Finding the strain along [001] under uniaxial stress for a target mean nearest-neighbour distance in HfNb2MoN4 (Cm)

The task is to find the strain along [001] under uniaxial stress that gives HfNb2MoN4 (Cm) a mean nearest-neighbour distance of 2.187 Å. The result may differ from the target by 0.001 Å. Each run uses PET-MAD-S 1.6 in UPET. We can run calculations at the following settings only: -1.5, -0.75, 0, +0.75 and +1.5 %.

The first setting tried is 0 %. The calculation gives 2.184 Å. At this point the value is too low. The relevant fact is that stretching a crystal usually moves its atoms apart. This points to +0.75 % as the next setting. The run gives 2.187 Å. The result falls inside the tolerance. The search is complete.